For NbN (WC type), we look for the biaxial strain in the (11-20) plane that brings the density to 8.20 g/cm³, within 0.02 g/cm³. The runs are done with PBEsol in the unnamed code. Runs can only be done at -2, -1, 0, +1 and +2 %. Nothing in between is available.

Starting at 0 %, the calculation returns 8.33 g/cm³. So far the result is too high. It is known that stretching a crystal usually lowers its density. This points to +2 % as the next setting, and it gives 8.10 g/cm³.

The linear estimate from the last two runs puts the target near +1.1 %. We run at +1 %, the closest setting, and obtain 8.21 g/cm³. The target of 8.20 g/cm³ is met within the tolerance, and the search finishes after three runs.

Below, the runs discussed above are listed in the sequence in which they were performed.

| strain (%) | density (g/cm³) |
|---|---|
| 0 | 8.33 |
| 2 | 8.10 |
| 1 | 8.21 |